A sequence of runs with MACE-MPA-0 in MACE 0.3.16 is carried out to identify the biaxial strain in the (001) plane at which the density of GaWP (C2) equals 10.630 g/cm³ within 0.030 g/cm³. The settings considered here are restricted to 0, +1.5, +3 and +4.5 %.

The first run, at 0 %, yields 11.006 g/cm³. It is known that stretching a crystal usually lowers its density. With the current value too high, the calculation was therefore repeated at +1.5 %, which yielded 10.818 g/cm³. A linear estimate from the last two runs places the target near +3.0 %. The closest setting available is +3 %, and it yields 10.629 g/cm³. This lies within the tolerance, and the search was concluded after three runs.